# Adjusting the strain along [111] under uniaxial stress to reach a required transverse strain of SrTiO3 (cubic perovskite)

A transverse strain of -0.302 %, within 0.060 %, is targeted for SrTiO3 (cubic perovskite) by varying the strain along [111] under uniaxial stress. All runs were made in LAMMPS with rigid-ion Morse. It should be kept in mind that calculations are possible at -3, -1.5, +1.5 and +3 % and at no other settings.

At -1.5 %, a value of 0.315 % is obtained.

The value so far is too high. Since a crystal that is stretched in one direction usually shrinks across it, the next run uses +3 %, which gives -0.555 %.

The linear estimate based on the last two points is about +1.7 %. Since +1.5 % is the nearest setting that can be used, it was run next and yields -0.289 %.

With this, the tolerance is satisfied and the search was stopped.